# Crystals of space group P-1: selection by volume per atom

The search covers 13 crystals of space group P-1 and seeks a volume per atom of 11.09 Å³, within 0.80 Å³. Each step is one PBEsol calculation in VASP 6.6.1. The mean atomic mass of each candidate is already known:

```
candidate  mean atomic mass (u)
Cu                         63.5
ScAl3N4                    22.7
Zn15Ni4                    64.0
LiBiSe2                    93.5
In2Se3                     93.3
BH8C2N                      4.7
Ru                        101.1
Rb                         85.5
Tl                        204.4
Ag                        107.9
BeH2                        3.7
Ge                         72.6
SrSiH6                     15.2
```

Guide: among crystals of space group P-1, earlier results link a higher mean atomic mass with a larger volume per atom in most cases. Tl is calculated first and gives 28.66 Å³. To lower the result, the next crystal has a lower mean atomic mass: Ag, 107.9 u, giving 16.69 Å³. A linear estimate puts the target at a mean atomic mass of about 62.8 u. Cu, at 63.5 u, is the nearest remaining candidate and gives 11.36 Å³. This crystal meets the target 11.09 Å³, and the search ends.